This example searches among 12 crystals of the CsCl type. The goal is a density of 11.463 g/cm³, within 0.200 g/cm³. Each run calculates one candidate with PET-OMAD-S in UPET. The mean atomic mass of each candidate is already known. It is listed below.

\begin{tabular}{lr}
\hline
candidate & mean atomic mass (u) \\
\hline
OsSi & 109.2 \\
KBr & 59.5 \\
YCu & 76.2 \\
GaNi & 64.2 \\
LaZn & 102.1 \\
ScAg & 76.4 \\
ZnRh & 84.1 \\
InAg & 111.3 \\
GaRh & 86.3 \\
InRh & 108.9 \\
AlRh & 64.9 \\
PbBi & 208.1 \\
\hline
\end{tabular}

For crystals of the CsCl type, earlier results link the two properties: a higher mean atomic mass mostly comes with a higher density. This tells us which candidate to try. The search begins with ScAg, which gives 6.570 g/cm³. The value is below the target. The next candidate should have a higher mean atomic mass. We take InAg, whose mean atomic mass is 111.3 u. The result is 9.205 g/cm³. The value falls short of the target. Next is PbBi, with a higher mean atomic mass, namely 208.1 u. The calculation gives 11.485 g/cm³. So this is the crystal we wanted. The search took three runs.